Using PET-OMat-S+D3(BJ) in UPET, we compute the shear modulus of 10 crystals that contain phosphorus one by one until a candidate reaches 20.4 GPa within 0.7 GPa. The table below gives the formation energy of every candidate from earlier calculations.

| candidate | structure | formation energy (eV/atom) |
|---|---|---|
| Al4Ga3InAs2P6 | Pm | −0.42 |
| In5As4P | Cm | −0.17 |
| In4Sb3P | P-43m | −0.04 |
| AlGa2In3P6 | P3m1 | −0.29 |
| Al4GaIn3As2P6 | Pm | −0.35 |
| AlIn2As2P | I-4m2 | −0.25 |
| Ga4Sb2AsP | I-42m | −0.17 |
| Ga2AsP | R3m | −0.34 |
| GaInBP3 | P3m1 | −0.02 |
| Ti2InNi2P | R3m | −0.54 |

The choice of candidates follows a trend seen in earlier results for crystals that contain phosphorus. In these, a higher formation energy usually comes with a lower shear modulus. The first candidate is AlGa2In3P6, whose shear modulus comes out at 36.8 GPa. This is too high, so we turn to a crystal with a higher formation energy: In4Sb3P, with a formation energy of −0.04 eV/atom, gives 20.1 GPa. This crystal fulfils the criterion, which concludes the search.